Formation energy across crystals of space group Pmm2: search for a target value

Which of 11 crystals of space group Pmm2 has a formation energy of -2.9103 eV/atom, within 0.1000 eV/atom? We calculate the formation energy for one candidate at a time with PBEsol in GPAW.

Below, each candidate appears with its known mean atomic mass.

| candidate | mean atomic mass (u) |
|---|---|
| ZrHfSeO3 | 66.1 |
| SrZr2SnO6 | 48.5 |
| Ag3Au3Bi2 | 166.6 |
| Fe3CoNi5Pt3 | 92.1 |
| SiGeSn2 | 84.5 |
| SrZnAsI | 88.7 |
| In2B2As3P | 63.4 |
| Al2GaIn3Sb3As3 | 88.2 |
| Sc2ZnAuGe2 | 82.9 |
| Zr3HfS8 | 59.1 |
| Nb3MoN4 | 53.8 |

The search draws on earlier results for crystals of space group Pmm2, which show that a higher mean atomic mass mostly comes with a higher formation energy.

For the first candidate, Zr3HfS8, the calculation yields a formation energy of -1.4113 eV/atom.

To bring the result down toward the target, we choose a lower mean atomic mass: SrZr2SnO6 with 48.5 u, giving -2.9374 eV/atom.

This crystal matches the target of -2.9103 eV/atom, so no further candidate is needed.